Locating a desired band gap among crystals of space group C2

Here the aim was a band gap of 5.1 eV, within 0.2 eV, among 11 crystals of space group C2. Each candidate was calculated in turn at the PBEsol level in the unnamed plane-wave code. Each candidate's mean atomic mass, known in advance, appears in the table below.

| candidate | mean atomic mass (u) |
|---|---|
| HfSi2O6 | 36.74 |
| Al3InAs2P2 | 50.94 |
| Hf2SnO6 | 63.52 |
| Au5Sn | 183.93 |
| Mg3Zn2HgO6 | 41.69 |
| ScPSe2S2 | 49.67 |
| Li2Ga2SeS3 | 41.06 |
| LaYGe2O7 | 44.10 |
| Nb4P4Se3S | 63.71 |
| AgAuSn3 | 132.19 |
| Al2Ga2InSb4As | 87.02 |

Guided by earlier results for crystals of space group C2, candidates were chosen on the basis that a higher mean atomic mass mostly goes with a smaller band gap among them.

Starting with Au5Sn, we obtain a band gap of 0.0 eV. The result falls short of the target. Moving to a lower mean atomic mass, we calculated Al3InAs2P2 (50.94 u) and obtained 1.5 eV. With the value below the target, we turned to HfSi2O6, whose mean atomic mass is lower at 36.74 u, giving 5.1 eV. This crystal is therefore the one sought, and the search ended after three runs.